In this example we search for a value of the strain along [100] under uniaxial stress. At that value, the uniaxial stress of CaCu2O3 (Pmmn) should be 4.90 GPa, give or take 0.50 GPa. We use HSE06 in the unnamed plane-wave code for every run. Keep in mind that only a few settings are available. They are -3, -1.5, +1.5 and +3 %.

First we try +1.5 %. We obtain 2.37 GPa.

The current value is too low. Here the physics helps, since more stretching needs more tensile stress. The next setting is therefore +3 %. It gives 4.61 GPa.

This result is within the tolerance. No more runs are needed.